**Search over pressure for a chosen density of MgZn3Cd2O6 (Cm)**

This search determined the pressure at which the density of MgZn3Cd2O6 (Cm) equalled 6.00 g/cm³ within 0.03 g/cm³, using PET-OMat-S+D3(BJ) in UPET 0.3.1. Calculations could be carried out only at 0, 5, 10 and 15 GPa.

Starting at 0 GPa, the calculation returned 5.57 g/cm³. The result up to this point was too low. Because pressure raises the density, the setting was changed to 10 GPa. This gave 5.99 g/cm³. The result lay within the tolerance around the target of 6.00 g/cm³, so no further run was made.